## Controlling the elastic constant C11 of AlRu (CsCl type) by pressure

The question is at which pressure the elastic constant C11 of AlRu (CsCl type) reaches 358 GPa, within 4 GPa. Calculations with PBEsol in Quantum ESPRESSO answer it. Calculations are available only at 0, 3, 6 and 12 GPa, so the answer must be chosen from these settings.

In the first run, at 0 GPa, the value obtained is 342 GPa.

A value below the target at the extreme first setting leaves only the settings on one side. Of these, 6 GPa comes next and yields 377 GPa.

A straight line through the last two runs reaches the target near 2.7 GPa. The nearest available setting, 3 GPa, gives 360 GPa.

The target of 358 GPa is thereby reached within the tolerance, after three runs in total.